### Finding the biaxial strain in the (001) plane that gives In6AsP5 (C222) the wanted in-plane stress

At which biaxial strain in the (001) plane does the in-plane stress of In6AsP5 (C222) come to -1.210 GPa, within 0.200 GPa? We answer this with r2SCAN calculations in VASP. Calculations are only available at the following settings: -2.4, -1.2, +1.2 and +2.4 %.

Our first run is at -2.4 % and gives -2.364 GPa. The value so far is too low. Since more stretching needs more tensile stress, the next setting to try is -1.2 %, which gave -1.139 GPa. That is within the tolerance, so the search stops here.